**Locating a target volume per atom within crystals of space group C2/m**

Among 12 crystals of space group C2/m, one with a volume per atom of 19.8 Å³, within 0.7 Å³, is sought. The volume per atom is calculated for one candidate at a time at the SevenNet-l3i5 level with SevenNet 0.13.0.

The following table gives the mean atomic mass of each candidate, which is known in advance.

```
candidate,mean atomic mass (u)
AlInAg2O4,53
RbSrFe4As4,70
Ag2Sb8O21,49
Bi4AsBrO4,105
Nb6C5,56
Cs4KF5,67
Cs4TlF5,83
Sr2HfSnN4,66
SiGeSn2O8,39
Mn4FeNiB4,38
TaSb2,141
Na7LiO8,18
```

The choice of candidates is guided by earlier results for crystals of space group C2/m, in which those with a higher mean atomic mass mostly show a larger volume per atom.

1. Calculation of the first candidate, Ag2Sb8O21, gives 12.0 Å³.
2. The result lies below the target, and the next candidate is therefore Cs4TlF5, whose mean atomic mass is higher at 83 u. A value of 27.5 Å³ is obtained.
3. A straight line through the last two results places the target at a mean atomic mass of about 66 u. Of the remaining candidates, Sr2HfSnN4 (66 u) lies closest and gives 14.6 Å³.
4. Taking a straight line through the preceding two results, a mean atomic mass near 73 u is predicted. Among the remaining crystals, RbSrFe4As4 (70 u) is nearest and yields 19.4 Å³.

The target of 19.8 Å³ is thus met by this crystal, and no further candidates were examined.